We look for the biaxial strain in the (11-20) plane that brings the band gap of LaYO3 (P3m1) to 5.35 eV. A deviation of 0.01 eV is allowed. The method is G0W0@PBE, in ABINIT 10.8.3. All structures had been relaxed with PBE first. That is a different method from the one used here. We can run the calculation at -3.6, -2.4, -1.2 and 0 % only.

The calculation at −2.4 % comes first. It gives 5.41 eV.

This is above the target. With only one run, the direction is unclear. So we also run at −3.6 %. The result is 5.36 eV. This is within the tolerance of the target value. We stop here after two runs.